Picking one of the crystals of space group R3m by its elastic constant C11

The task is to find a crystal with an elastic constant C11 of 131 GPa among 8 crystals of space group R3m. A result within 4 GPa counts. We run LDA in VASP, one candidate at a time.

Each candidate's mean nearest-neighbour distance is known from earlier calculations. The table lists them.

```
candidate   mean nearest-neighbour distance (Å)
AlBAs2                                   2.1660
Zn2SeS                                   2.3261
Cd2SeS                                   2.5270
Cd2Sn2Se3S                               2.8062
AlIn4As2P3                               2.5053
Al2SbAs                                  2.5022
AlBN2                                    1.6440
AlBP2                                    2.0657
```

Among crystals of space group R3m, a larger mean nearest-neighbour distance mostly goes with a lower elastic constant C11. This guides our choice. We begin with Cd2SeS. Its calculated elastic constant C11 is 91 GPa. Since the value is too low, a crystal with a smaller mean nearest-neighbour distance is chosen next. This is Zn2SeS, with 2.3261 Å, and it gives 131 GPa. This crystal is the one we were looking for.